At which share of Ca replaced by Zn does the density of CaO (rock salt) come to 3.64 g/cm³, to within 0.20 g/cm³? This is answered here by LDA calculations using GPAW. The available settings are restricted to 0, 25, 50, 75 and 100 %.

A first calculation is made at 50 %, with the result 5.06 g/cm³. As the result is too high and a single run does not indicate the direction, a second calculation is performed at 0 %, yielding 3.54 g/cm³. With this result inside the tolerance, the search is complete after two runs.